To find a crystal with an ionisation energy of 5.72 eV (tolerance 0.06 eV) among 12 films with (10-10) faces, we calculated candidates individually with PBEsol in VASP. Each structure had been relaxed with PBE before the present calculations.

Values of the band gap from earlier calculations are available for all candidates and are collected in the table below.

| candidate | crystal structure | film | band gap (eV) |
|---|---|---|---|
| SiC(10-10) | wurtzite | 8.0 Å, H-capped | 2.84 |
| Cs2BrCl(10-10) | R-3m | 5.9 Å | 3.96 |
| GaN(10-10) | wurtzite | 11.2 Å | 1.44 |
| BN(10-10) | wurtzite | 19.9 Å | 3.72 |
| CuCl(10-10) | wurtzite | 6.6 Å | 1.15 |
| Pb6SeS5(10-10) | P-3m1 | 11.1 Å | 0.81 |
| AlGa2In3As3P3(10-10) | P31m | 18.5 Å | 0.64 |
| HgSe(10-10) | P3_221 | 4.9 Å | 0.86 |
| MgS(10-10) | P6_3mc | 7.0 Å | 2.73 |
| CdSe(10-10) | wurtzite | 7.6 Å | 1.29 |
| ZnSe(10-10) | wurtzite | 3.5 Å | 2.21 |
| MgZn3O4(10-10) | – | 11 Å, Mg at the surface | 1.18 |

Among films with (10-10) faces, a larger band gap has mostly gone with a higher ionisation energy in earlier results. The search was guided by this relation.

The first candidate, MgS(10-10), gives an ionisation energy of 6.64 eV. Next, HgSe(10-10) was chosen for its smaller band gap of 0.86 eV, since the previous value was too high. It yields 5.31 eV. Assuming a linear relation between the last two points, the target corresponds to a band gap of roughly 1.44 eV. Among the candidates left, GaN(10-10) is closest at 1.44 eV, and it yields 5.75 eV. This crystal is therefore the one sought, and the search ended after three runs.